This memo tracks a search over 11 crystals of space group I-4m2 that contain tellurium. Target effective electron mass: 0.042 mₑ, within 0.004 mₑ. Runs use PBEsol in VASP, one crystal at a time.

Minimum direct gap for each candidate, known from earlier calculations:

```
candidate    minimum direct gap (eV)
KLiHgTe2                        0.52
Cd5TeSe2S2                      0.42
MgCd2Te2S                       1.08
Zn5TeSe4                        0.99
KLiCdTe2                        1.34
MgPb4Te3Se2                     0.64
Mg2Zn2CdTe5                     1.33
KLiZnTe2                        1.59
Mg3Hg2Te5                       0.67
Zn2CdTe2Se                      0.75
MgZn2Hg2Te5                     0.34
```

The choice follows a trend seen in earlier results. For crystals of space group I-4m2 that contain tellurium, those with a larger minimum direct gap mostly have a larger effective electron mass. KLiHgTe2 is calculated first and gives 0.086 mₑ. Above target. Next candidate: Cd5TeSe2S2, whose minimum direct gap is smaller at 0.42 eV. Result: 0.059 mₑ. Linear estimate from the last two results: minimum direct gap near 0.36 eV. Closest remaining candidate: MgZn2Hg2Te5, at 0.34 eV. Result: 0.040 mₑ. This is the crystal that was looked for. The search ends after three runs.